The aim here is to find the pressure at which the mean nearest-neighbour distance of SrZn2P2 (P-3m1) reaches 2.51 Å, within 0.01 Å. This is done with calculations using vdW-DF-C09 in SIESTA. Calculations can only be carried out at the following settings: 0, 3, 6 and 12 GPa.

At 3 GPa, the first calculation gives 2.54 Å. Because pressure usually brings the atoms closer together, and the value at this point is too high, it makes sense to move to 12 GPa. This run gave 2.47 Å.

A straight line through the last two runs reaches the target at about 6.9 GPa. The nearest setting available is 6 GPa, which gives 2.51 Å. The result is within the tolerance, so the search is complete after three runs.